Among 12 crystals of space group Cmcm that contain sulfur, one with a mean nearest-neighbour distance of 2.8871 Å within 0.0300 Å is sought. Each candidate is calculated separately using PBEsol in VASP. Known values of mean atomic mass for each candidate are given in the table.

```
candidate  mean atomic mass (u)
TiHS2                        28
BaMg2S3                      47
AgAuS                       112
Na2SO4                       20
CuAgS                        68
CoHS2                        31
LiAgS                        49
CdSO4                        35
Fe2PbS3                      69
Sn2PbSeS2                    98
ScBiSO2                      64
SrScCuS3                     49
```

Among crystals of space group Cmcm that contain sulfur, a higher mean atomic mass has mostly gone together with a larger mean nearest-neighbour distance in earlier results, and the choice was made accordingly.

Starting with ScBiSO2, the calculated mean nearest-neighbour distance is 2.3015 Å.

The result is too low, so a crystal with a higher mean atomic mass is chosen next: Sn2PbSeS2, with 98 u. It gives 2.8755 Å.

This is the crystal being searched for, and the search ends after two runs.